### Target surface energy: a search over films that contain gallium

Which of 17 films that contain gallium has a surface energy of 1.30 J/m², within 0.05 J/m²? The surface energy is calculated one candidate at a time with PET-OMat-S in UPET 0.3.1.

The following table gives the mean nearest-neighbour distance of every candidate. The values come from earlier calculations.

```
candidate,crystal structure,film,mean nearest-neighbour distance (Å)
AlGa2InSb4(11-20),R3m,11.0 Å,2.706
AlGa2N3(010),Imm2,9.5 Å,1.899
GaIn2Sb2As(100),Imm2,8.9 Å,2.626
AlGa3As3P(010),Cm,9.9 Å,2.420
Ga2SeS(100),Pmn2_1,9.3 Å,2.340
Al3Ga2As3P2(100),Imm2,4.0 Å,2.356
SrAlGaSe4(100),P4/nbm,11.5 Å,2.541
Al3Ga2SbAs4(11-20),R3m,4.1 Å,2.449
Ga4InAs5(11-20),R3m,4.1 Å,2.452
ScGaN2(11-20),P3m1,6.7 Å,1.943
LiGaTe2(11-20),R3m,8.7 Å,2.599
Ga3Sb2As(11-20),P3m1,8.6 Å,2.577
ScTaGa2As2(110),F222,8.8 Å,2.606
GaIn2As2P(100),I-4m2,8.4 Å,2.530
AlGa2P2N(100),Imm2,7.2 Å,2.128
Sc3GaN4(100),I4/mmm,6.7 Å,2.176
Ga5SbAs4(100),Imm2,8.2 Å,2.494
```

Among films that contain gallium, earlier results link a larger mean nearest-neighbour distance to a lower surface energy in most cases. We use this to choose.

1. The first candidate is LiGaTe2(11-20). Its surface energy comes out at 0.15 J/m².
2. The value is below the target, so we pick a smaller mean nearest-neighbour distance. ScGaN2(11-20) has 1.943 Å and gives 1.31 J/m².

That is within the tolerance, so this crystal is the one sought. The search took two runs.